Biaxial strain in the (0001) plane as a control on the volume per atom of ZnHgTeS (P3m1)

The task was to find the biaxial strain in the (0001) plane that brought the volume per atom of ZnHgTeS (P3m1) to 26.43 Å³, within 0.03 Å³. Calculations were done with Stillinger-Weber in LAMMPS. Only the settings -0.75, 0, +0.75 and +1.5 % were accessible to the calculations.

The first run, at +1.5 %, gave 27.09 Å³.

The result so far was too high. It is known that stretching a crystal usually gives it more volume, so 0 % was chosen next and gave 26.65 Å³.

Following a straight line through the previous two runs to about -0.75 %, we ran at the nearest setting, -0.75 %, and obtained 26.44 Å³.

This was within the tolerance, and the search ended after three runs.